Task: among 11 crystals of three elements, find one with an effective hole mass of 0.580 mₑ ± 0.050 mₑ. Candidates are calculated one by one with PBE in GPAW 26.7.0. The crystal structures had been relaxed beforehand with r2SCAN. The table below lists the band gap for each candidate, as obtained in earlier calculations.

| candidate | band gap (eV) |
|---|---|
| CsCu2I3 (Cmcm) | 2.14 |
| Mg4HgTe5 (I-4) | 1.60 |
| Ga2HgS4 (Ama2) | 0.66 |
| AlHO2 (Pa-3) | 5.60 |
| SnSeS (Cc) | 1.59 |
| Ta2Pb3O8 (C2) | 3.06 |
| Zn3TeSe2 (P6_3mc) | 0.61 |
| Bi5Sb3S12 (Pm) | 1.26 |
| LiTlCl3 (Fm-3m) | 0.83 |
| Zn4HgTe5 (I-4) | 0.82 |
| MgPbSe2 (P6_3mc) | 1.28 |

In earlier results for crystals of three elements, the effective hole mass is mostly larger where the band gap is larger. This was taken as a guide for the search among crystals of three elements.

First run, Bi5Sb3S12: effective hole mass 2.779 mₑ.

Above target, hence a candidate with a smaller band gap: Zn3TeSe2 (band gap 0.61 eV) gives 0.242 mₑ.

By the linear estimate, the band gap should be about 0.70 eV. Nearest among the remaining crystals: Ga2HgS4, 0.66 eV, giving 0.466 mₑ.

Too low. Next is LiTlCl3, whose band gap is larger (0.83 eV). Result: 0.581 mₑ.

The crystal sought is therefore this one. No further candidates were examined.